We search for the biaxial strain in the (001) plane that brings the strain normal to the plane of ZrN (rock salt) to 0.542 %, allowing 0.100 %, using PBE in SIESTA. The setting can take the values -3, -1.5, +1.5 and +3 %, and runs at intermediate settings are not possible.

The search begins at +1.5 %, which gives −0.561 %. Setting −3 % is tried next and gives 1.268 %. The choice follows from the last result being too low, since a crystal that is stretched in a plane usually gets thinner across it. A linear estimate from the last two runs puts the target near −1.2 %. We run at −1.5 %, the closest available setting, and obtain 0.609 %. With this, the target is met and the search is complete.